We search 10 crystals that contain caesium for a maximum zone-centre phonon frequency without LO shift of 145.4 cm⁻¹, allowing 20.0 cm⁻¹. One candidate at a time is calculated with PET-OMat-S in UPET 0.3.1.

Previous calculations supply the volume per atom for all candidates. They are collected in the following table.

```
candidate	volume per atom (Å³)
CsZrCl3 (P6_3/mmc)	30.87
Cs2TlNiF6 (Fm-3m)	18.30
Cs2MnNiI6 (P-3m1)	41.02
Cs2Pb2Br3Cl3 (P-4m2)	40.61
CsCr2O6 (Fd-3m)	13.60
CsRbFe4As4 (Cmmm)	21.76
Cs4NbBiI12 (R-3m)	50.35
Cs2ZrZn3F12 (R-3m)	17.91
CsBe4P3 (P4/mmm)	17.19
CsNa2As (Heusler)	29.68
```

Guide for the search: in earlier results for crystals that contain caesium, a larger volume per atom mostly came with a lower maximum zone-centre phonon frequency without LO shift.

For the first candidate, CsCr2O6, the result is 520.2 cm⁻¹. Too high, so we move to a larger volume per atom. For Cs2MnNiI6, with 41.02 Å³, the result is 155.5 cm⁻¹. Its value matches the target of 145.4 cm⁻¹ within the tolerance, so this is the crystal we were looking for.